The task is to find the biaxial strain in the (001) plane at which the effective hole mass of Li3Ag2F5 (Immm) reaches 2.347 mₑ, within 0.020 mₑ. Calculations with PBEsol in the unnamed plane-wave code answer it. Settings are fixed in advance. They are -1.6, -0.8, 0, +0.8 and +1.6 %, and runs are possible at these only.

The first run is at 0 %. It gives 2.148 mₑ. The result lies below the target. A second setting is needed to see the trend. At −1.6 %, the value is 1.960 mₑ. The last two runs define a straight line. It meets the target near +1.69 %. The run is made at +1.6 %, the nearest setting, and gives 2.361 mₑ. The result meets the target of 2.347 mₑ within the tolerance. The search stops after three runs.